A Young's modulus of 331.6 GPa, within 10.0 GPa, is sought among 11 elemental crystals. Candidates are calculated one after another with PBEsol in VASP.

The following table shows the volume per atom for each candidate, taken from earlier calculations.

| candidate | volume per atom (Å³) |
|---|---|
| Tl (bcc) | 28.562 |
| La (hcp) | 34.474 |
| S (Pm-3m) | 16.422 |
| Cu (fcc) | 11.344 |
| Be (hcp) | 7.856 |
| Si (diamond) | 20.076 |
| C (Ia-3) | 5.515 |
| Pb (diamond) | 41.098 |
| Zr (P6/mmm) | 22.228 |
| Mg (C2/m) | 22.547 |
| Sb (Pm-3m) | 28.748 |

In elemental crystals, the volume per atom and the Young's modulus mostly move in opposite directions, as earlier results show. Those with a larger volume per atom thus tend to have a lower Young's modulus. This guided the search.

C is calculated first. Its Young's modulus comes out as 1114.4 GPa.

This is too high. A crystal with a larger volume per atom is next. This is La, with a volume per atom of 34.474 Å³. It gives 33.7 GPa.

From the last two results, a linear estimate gives a volume per atom of about 26.491 Å³. The next candidate is Tl, with 28.562 Å³. It gives 21.3 GPa.

Contrary to the rule of thumb, Tl gives a result further from the target. The volume per atom does not account for everything. The search continues. Since the value is too low, the next candidate is S, with a smaller volume per atom of 16.422 Å³. Its result is 52.9 GPa.

The value is too low. The search moves to a smaller volume per atom. Be, with 7.856 Å³, gives 330.8 GPa.

This crystal is therefore the one sought.